For In2CO (P4/mmm), the biaxial strain in the (001) plane giving a Fermi velocity of 8.354 ×10⁵ m/s, with a tolerance of 0.050 ×10⁵ m/s, was searched for. The calculations were carried out at the PBE+D4 level using VASP 6.6.1. Prior to these calculations, the structures were relaxed with PBE. For this search, computations are limited to the settings -2, -1, 0, +1 and +2 %.

Initially, −1 % was used, and 8.101 ×10⁵ m/s was obtained. With the value below the target and only one run available, a second point was required. At 0 %, 7.859 ×10⁵ m/s was obtained.

The last two results, joined by a straight line, place the target at about −2.0 %. At −2 %, the nearest setting available, 8.339 ×10⁵ m/s was obtained. The target of 8.354 ×10⁵ m/s is thus met within the tolerance, and the search is ended after three runs.